Data for crystals of four elements: locating a given maximum zone-centre phonon frequency without LO shift

Which of 15 crystals of four elements has a maximum zone-centre phonon frequency without LO shift of 274.0 cm⁻¹, within 20.0 cm⁻¹? To answer this, the maximum zone-centre phonon frequency without LO shift is calculated for one candidate at a time with PET-OMat-S in UPET. The mean atomic mass of each candidate is already known and is listed below.

```
candidate    structure  mean atomic mass (u)
HfWMo2N2          P4mm                 97.04
Al2In2SbAs3         Pm                 78.77
FeMoBiP             Pm                 97.94
TaNb2CN2          Amm2                 67.80
Ti2Pt2SeS7          Cm                 65.77
CdHg7Te2S6        P3m1                122.76
Mn3AuIrMo3          Pm                105.23
MgZnCd2S4           Pm                 55.34
KEuZn5Pd5         Cmm2                 87.50
Co2NiPtSi4          Pm                 60.50
ZrSi2SnC2         P3m1                 48.35
ZnAu2SiSe4         I-4                100.41
HfTaNbN3          I4mm                 82.39
Co3NiRuSi10         Cm                 41.16
LaMnBiAs        I4/mmm                119.44
```

In earlier results for crystals of four elements, a lower maximum zone-centre phonon frequency without LO shift was mostly found where the mean atomic mass was higher. This relation, limited to crystals of four elements, is used to select candidates. For Al2In2SbAs3, the first candidate, the maximum zone-centre phonon frequency without LO shift comes out at 337.9 cm⁻¹. The value is too high. A crystal with a higher mean atomic mass is taken next, HfTaNbN3 (82.39 u), and gives 595.0 cm⁻¹. The result for HfTaNbN3 moved away from the target, against the rule of thumb, so mean atomic mass is not all that counts. The search continues. Since the result exceeds the target, CdHg7Te2S6 is chosen next for its higher mean atomic mass of 122.76 u. Its value is 265.5 cm⁻¹. This is the crystal sought, as its value is close enough to 274.0 cm⁻¹.